The question here is at which biaxial strain in the (0001) plane the density of Ba3Sr3Mn2N6 (P-6) reaches 4.72 g/cm³, within 0.01 g/cm³. We answer it with PBEsol calculations in VASP 6.6.1. Only the settings 0, +1.5, +3 and +4.5 % were available for the runs.

We begin at 0 %, which yields 5.00 g/cm³. With the value too high, the choice of the next setting follows from the fact that stretching a crystal usually lowers its density. Accordingly, +1.5 % is tried next, and it yields 4.91 g/cm³. A straight line through the last two runs reaches the target at about +4.7 %. The nearest available setting is +4.5 %, which gives 4.72 g/cm³. The result is close enough to the target of 4.72 g/cm³, and the search stops after three runs.